## The biaxial strain in the (0001) plane required for a given strain normal to the plane of Ge (P6_3/mmc)

The aim is to establish the biaxial strain in the (0001) plane for which the strain normal to the plane of Ge (P6_3/mmc) lies within 0.1 % of −0.8 %. To this end, runs at several settings were made with PBEsol in GPAW. It should be understood that results can be obtained solely at -2, -1, +1 and +2 %.

The search begins at −2 %, where the value obtained is 0.6 %. At this stage the result is too high. It is known that a crystal that is stretched in a plane usually gets thinner across it, and the search therefore moves to −1 %, where the value is 0.4 %. Since the last result approached the target without reaching it, the setting is moved further on, to +1 %, yielding −0.5 %. A linear estimate from the last two results places the target near +1.7 %. The run is therefore made at +2 %, the closest setting available, and yields −0.8 %. This result agrees with the target of −0.8 % within the tolerance, and the search ends after four runs.